**Tuning the density of Ga3InSe2S2 (P3m1) by varying the biaxial strain in the (0001) plane**

Using GPAW with PBE+D3(BJ), we search for the biaxial strain in the (0001) plane at which the density of Ga3InSe2S2 (P3m1) equals 4.79 g/cm³ within 0.01 g/cm³. The runs are restricted to -2.25, -1.5, -0.75 and 0 %, and no other settings can be used.

The first run, at 0 %, gives 4.67 g/cm³. At this stage the value is too low. We know that stretching a crystal usually lowers its density, so we move to -1.5 % and obtain 4.77 g/cm³. The last step went in the right direction but not far enough, so the next run is at -2.25 %. It gives 4.83 g/cm³. Between -2.25 % and -1.5 % the result passes through 4.79 g/cm³, but neither setting gives a value within the tolerance. The nearer one is -1.5 %, with 4.77 g/cm³. On a straight line between the two results, the target would sit at approximately -1.75 %.